Tuning the volume per atom of TaW2 (Fmmm) by adjusting the biaxial strain in the (001) plane

The target is a volume per atom of 16.880 Å³ for TaW2 (Fmmm), to within 0.010 Å³. Runs with SevenNet-0 in SevenNet at different values of the biaxial strain in the (001) plane are used to locate it. The calculations are restricted to the following settings: -0.75, 0, +0.75 and +1.5 %.

At 0 %, the starting point, the result is 16.814 Å³. With the value too low, the choice of the next setting follows from the fact that stretching a crystal usually gives it more volume. Accordingly, +0.75 % is tried next, and it yields 16.886 Å³. This lies within the tolerance, which completes the search.